Here the goal is a lattice parameter a of 4.07 Å for Ni2Ge (P6_3/mmc), within 0.01 Å, and the setting to vary is share of Ge replaced by Cd. All runs use PET-OMat-S in UPET. As for the grid, it covers 0, 8.33, 16.67 and 25 % and nothing in between, since no other settings could be run.

Starting at 8.33 %, the result is 4.04 Å. Since the value is too low and a single point gives no direction, I tried 0 % next, which gives 4.01 Å. Based on a straight line through the previous two runs, about 16.7 % should do it. Running at 16.67 %, the nearest option, gives 4.07 Å. That is within tolerance of the target, so the search stops here.

All runs in one place, in the order they were done:

| share replaced (%) | a (Å) |
|---|---|
| 8.33 | 4.04 |
| 0 | 4.01 |
| 16.67 | 4.07 |